**Crystals that contain nickel: looking for a suitable mean nearest-neighbour distance**

Here is the search for a mean nearest-neighbour distance of 2.26 Å, within 0.01 Å, among 10 crystals that contain nickel. The mean nearest-neighbour distance was calculated for one candidate at a time, with LDA in CP2K 2026.2.

We already have the mean atomic mass for all of them, as listed here.

```
candidate	structure	mean atomic mass (u)
ZnInNiBi	P3m1	112
LaGa2Ni	Cmmm	84
CoNi3Si2	P2_1/m	49
TiNiSi2	Pmn2_1	41
CoNiSi2Ge2	R-3m	53
NiCu	R-3m	61
MgNiPI	Pmm2	60
Ti2AlNiCu12	Fmm2	59
Ni2CuSn	F-43m	75
CoNiP2	Pmma	45
```

Among crystals that contain nickel, a higher mean atomic mass usually goes with a larger mean nearest-neighbour distance, at least in earlier results. That steered which candidates I picked.

First up was MgNiPI, at 2.33 Å. Being above the target, this pointed towards a lower mean atomic mass, so I took CoNi3Si2 next, with a mean atomic mass of 49 u, and got 2.26 Å. This crystal fits the target, so no further candidates needed checking.